This work finds, by PBE+D3(BJ) calculations with VASP 6.6.1, the strain along [1-100] under uniaxial stress for which the volume per atom of GeSnSe3S (P3m1) equals 23.09 Å³ to within 0.01 Å³. Within this study, simulations are restricted to -1, 0, +1 and +2 %.

A first calculation at 0 % returns 23.17 Å³. Because stretching a crystal usually gives it more volume, a result that is too high points to -1 % as the next setting. This run gives 23.09 Å³. This value is within the tolerance, and the search stops here after two runs.